# Tuning the uniaxial stress of PdPt3Si3Ge (Pm) by strain along [100] under uniaxial stress

Target: a uniaxial stress of 3.281 GPa for PdPt3Si3Ge (Pm), within 0.300 GPa. The setting varied is strain along [100] under uniaxial stress, and the uniaxial stress is calculated with LDA using GPAW 26.7.0. Runs are available only at -2, -1, +1 and +2 %.

The first run, at -1 %, gives -1.659 GPa. The value so far is too low. Since more stretching needs more tensile stress, the next run moves to +1 %, which gives 1.580 GPa.

On a linear estimate the target lies at about +2.1 %. Running at the nearest available setting, +2 %, yields 3.145 GPa. With 3.145 GPa at +2 %, the target is reached in three runs.